### Finding the pressure that gives WMoTe4 (Cm) a target mean nearest-neighbour distance

At which pressure does the mean nearest-neighbour distance of WMoTe4 (Cm) reach 2.713 Å, within 0.001 Å? Calculations with PBE+D3(BJ) in VASP answer this. The available settings are 0, 1, 2, 3 and 4 GPa. Runs at other settings are not possible.

A first run at 0 GPa yields 2.718 Å. With the value too high, the search moves toward 2 GPa because pressure usually brings the atoms closer together. That run gives 2.707 Å. Drawing a straight line through the last two runs puts the target at about 0.9 GPa. The run at 1 GPa, nearest to it, gives 2.713 Å. With this result inside the tolerance, the search for 2.713 Å is complete.